This search covers 14 crystals that contain magnesium, and the aim is a minimum optical phonon frequency of 361.9 cm⁻¹ within 10.0 cm⁻¹. Candidates are calculated one by one with PBEsol in SIESTA.

For each candidate, the bulk modulus is already known from earlier calculations:

```
candidate	structure	bulk modulus (GPa)
KMg2Ga	F-43m	24.35
Mg2Pt	antifluorite	76.05
Mg2AlAgTe4	I-42m	42.30
Mg2Si	antifluorite	57.54
MgSnPbS3	P3m1	64.95
Ba2Mg	I4/mcm	17.52
MgS	wurtzite	55.44
Mg4TeSe3	P-43m	43.46
Mg3Pd	Cu3Au type	67.14
MgPbSeS	R3m	61.79
MgGeN2	P3m1	127.20
MgHg2Te3	P3m1	44.34
NaMg2AlTe4	I-42m	31.09
MgB2	P6/mmm	154.49
```

Among crystals that contain magnesium, a higher bulk modulus has mostly gone with a higher minimum optical phonon frequency in earlier results. The choice of candidates follows this trend.

First in line is MgGeN2, whose minimum optical phonon frequency is 150.1 cm⁻¹. Too low. Next comes MgB2, whose bulk modulus is higher, at 154.49 GPa, and its result is 358.3 cm⁻¹. Here the search stops, since this crystal meets the target within the tolerance.